The question is at which biaxial strain in the (001) plane the mean nearest-neighbour distance of AlInP2 (P-4m2) comes to 2.414 Å, within 0.001 Å. It was answered by calculations with PBEsol using VASP. The settings available for the runs are limited to -1.5, -1, -0.5 and 0 %.

A first run was made at 0 % and gave 2.420 Å. The result up to this point was too high. This, together with the fact that stretching a crystal usually moves its atoms apart, led to −1 % being calculated next, and 2.413 Å was obtained. This result is within the tolerance, so the search was concluded. By interpolation between the runs, a value of exactly 2.414 Å would be reached at about −0.857 %.